## Setting the biaxial strain in the (100) plane to hit a target band gap for Ag2GeS3 (Cmc2_1)

The band gap of Ag2GeS3 (Cmc2_1) should come to 0.402 eV, within 0.010 eV. I searched for the biaxial strain in the (100) plane that does this, using PBEsol in GPAW. The calculations can only be done at 0, +0.8, +1.6 and +2.4 %, so those are the values to pick from.

The first run, at +1.6 %, gave 0.250 eV. That is too low. One run doesn't tell which way to go, so I ran a second one at 0 %. It gave 0.397 eV. This lies within the tolerance of the target. The search took two runs.